Matching a set band gap within crystals that contain selenium

For 9 crystals that contain selenium, the question is which one has a band gap of 1.53 eV, give or take 0.06 eV. The band gap of each candidate is calculated in turn with PBEsol in GPAW 26.7.0.

For each candidate, the formation energy is already known from earlier calculations:

| candidate | structure | formation energy (eV/atom) |
|---|---|---|
| Cu3Se2 | P4mm | −0.100 |
| HfSn3Se2S6 | Cm | −0.656 |
| W2MoSe9 | Cmmm | 0.178 |
| MgZn3SeS3 | Pm | −0.919 |
| Li2HgSnSe3S | Cm | −0.693 |
| LuSeF | R-3m | −2.752 |
| Mg3TeSe2 | P-3m1 | −1.092 |
| Cu2HgSiTe3Se | Cm | −0.066 |
| Cu6SeS5 | Cm | −0.222 |

Earlier results for crystals that contain selenium show that those with a higher formation energy mostly have a smaller band gap. This guides the choice of candidates.

1. The first candidate is Cu6SeS5, and its band gap comes out as 0.00 eV.
2. With the result too low, Mg3TeSe2 follows, having a lower formation energy of −1.092 eV/atom. It gives 0.47 eV.
3. That is too low, so a crystal with a lower formation energy comes next: LuSeF, with −2.752 eV/atom. It gives 1.51 eV.

This crystal is the one that was looked for, found after three runs.